The question here is at which biaxial strain in the (0001) plane the maximum zone-centre phonon frequency without LO shift of Al2O3 (R3m) reaches 816 cm⁻¹, within 5 cm⁻¹. Calculations with r2SCAN in VASP are used to answer it. The available settings are limited to -0.75, 0, +0.75 and +1.5 %, and no runs are possible between or beyond them.

The search begins at 0 %. The result is 876 cm⁻¹.

Since the result is too high and the direction is not known from a single run, we try +1.5 %. This gives 814 cm⁻¹.

That is within the accepted range of the target, so the search finishes here.